# Selecting from crystals of space group R-3 by band gap

Among 12 crystals of space group R-3, we look for a band gap of 3.03 eV, allowing 0.10 eV. Candidates are calculated one after another with PBEsol in VASP.

For each candidate, the mean nearest-neighbour distance is already known from earlier calculations:

| candidate | mean nearest-neighbour distance (Å) |
|---|---|
| Li8GeO6 | 1.92 |
| La3Ir2 | 2.92 |
| LaPb2BiO6 | 2.23 |
| Al6WO12 | 1.87 |
| La2TeO6 | 2.03 |
| CdSiO3 | 1.87 |
| Ba2SrSeO6 | 2.10 |
| Ag2WSnO6 | 2.02 |
| Ba2SrRuS6 | 2.55 |
| VTlO3 | 1.78 |
| Zn3CdSe8 | 2.47 |
| Mg6WSO12 | 1.86 |

We are guided by a trend from earlier results for crystals of space group R-3: a larger mean nearest-neighbour distance mostly comes with a smaller band gap.

The first result, for Zn3CdSe8, is 0.64 eV. The result is below the target. Next is Al6WO12, with a smaller mean nearest-neighbour distance of 1.87 Å, giving 3.12 eV. This crystal fits the search, and no further candidates need to be checked.